Here I determine the strain along the line at right angles to a shortest lattice vector under uniaxial stress at which CrClO (single layer) reaches a mean nearest-neighbour distance of 2.0957 Å, within 0.0010 Å, by calculation with PBEsol+U in VASP. Runs are only possible at -1, -0.5, 0, +0.5 and +1 %.

The first run, at 0 %, gives 2.1063 Å. So far the value is too high. From physics, stretching a crystal usually moves its atoms apart. I therefore continue with -0.5 %, and the result is 2.1008 Å. I draw a straight line through the last two results. It meets the target near -0.96 %, so I run at -1 %, the closest setting, and get 2.0955 Å. With this I have met the target of 2.0957 Å after three runs.